### Locating a desired value of maximum atomic spin moment among sheets that contain vanadium

To find which of 11 sheets that contain vanadium reaches a maximum atomic spin moment of 0.81 μB to within 0.03 μB, candidates were calculated in turn using PBE+D3(BJ) as implemented in the unnamed plane-wave code.

Values of the density of states near the Fermi level from earlier calculations are available for all candidates and are given in the table.

| candidate | form | DOS within 0.2 eV of the Fermi level (states/eV per atom) |
|---|---|---|
| HfVS4 | 2 layers | 0.443 |
| NbVSnS6 | 2 layers | 0.404 |
| V4Te6SeS | single layer | 0.635 |
| TiVTe4 | single layer | 0.555 |
| VClO | 2 layers | 0.742 |
| Ta3VSe8 | single layer | 0.409 |
| TiVSnS6 | 2 layers | 0.382 |
| VSnS4 | single layer | 0.440 |
| VSe2 | 2 layers | 0.650 |
| VBrO | single layer | 0.776 |
| VSnSeS3 | 2 layers | 0.483 |

The choice was guided by earlier results for sheets that contain vanadium, in which a higher density of states near the Fermi level usually accompanied a larger maximum atomic spin moment. The first candidate is Ta3VSe8, whose maximum atomic spin moment comes out as 0.66 μB. The result lies below the target, and the search moves to a higher density of states near the Fermi level. For VSnSeS3 (0.483 states/eV per atom) the calculation yields 0.80 μB. Its result meets the target of 0.81 μB within the tolerance, which identifies it as the crystal sought.